Using UPET 0.3.1 with PET-OMAD-S, the longitudinal speed of sound is calculated for one candidate at a time, to find which of 10 crystals that contain zirconium has a value of 7.622 km/s, within 0.100 km/s. Before the search starts, the mean atomic mass of each candidate is known. The values are given below.

```
candidate	structure	mean atomic mass (u)
Zr2HfTiSi3Ge	Pm	70.7
Zr2Nb4C3	C2/m	65.6
ZrS	rock salt	61.6
ScZrN2	P4/mmm	41.0
Zr3Si2GeN8	Pm	36.8
ZrHfRu2Sb2	R3m	119.2
Zr3Hf	Imm2	113.0
Zr5CN4	R-3m	52.4
ZrHfTi2Si2Ge2	Pm	70.9
ZrIrSi3	I4mm	73.5
```

For crystals that contain zirconium, previous calculations suggest that a higher mean atomic mass usually goes together with a smaller value of the longitudinal speed of sound. The search made use of this trend. The first calculation is for ZrHfRu2Sb2 and gives 4.197 km/s. Since the result is below the target, a crystal with a lower mean atomic mass is chosen next. This is Zr5CN4, whose mean atomic mass is 52.4 u, and it gives 7.584 km/s. This matches the target of 7.622 km/s within the tolerance, so the search among the crystals ends here.